Using PBEsol in VASP 6.6.1, I searched for the biaxial strain in the (110) plane that gives ZnSnP2 (I-42d) a density of 4.58 g/cm³, within 0.01 g/cm³. Runs were possible only at 0, +1, +2 and +3 %, so the answer is limited to these settings.

At +3 %, the first result is 4.39 g/cm³. Because stretching a crystal usually lowers its density and the current value is too low, the next setting to try is +1 %. It gives 4.52 g/cm³. Drawing a straight line through the last two results, I expect the target at about +0.1 %. At 0 %, the nearest setting, I get 4.58 g/cm³. The target is met at 0 %, with 4.58 g/cm³, after three runs.